Tuning the minimum direct gap of HfO2 (P2_1/c) by changing the biaxial strain in the (001) plane

For HfO2 (P2_1/c), we looked for the biaxial strain in the (001) plane at which the minimum direct gap was 4.127 eV, give or take 0.010 eV. We ran PBE in Quantum ESPRESSO at one setting after another. We restricted ourselves to -2, -1, 0, +1 and +2 %, because no calculations could be carried out at any other setting.

As a starting point we chose -2 %. The result was 4.344 eV. We had started at one end of the range, and the result there was already too high. Because no setting lay further out on that side, the search could only continue in the other direction. The next run used -1 % and returned 4.269 eV. The last two runs defined a straight line, which met the target at about +0.9 %. We chose +1 % as the nearest setting, and it gave 4.170 eV. From the last two points, a straight line gave about +1.9 % for the target. The nearest available setting was +2 %. It gave 4.127 eV. Since this was close enough to the target of 4.127 eV, no further runs were needed.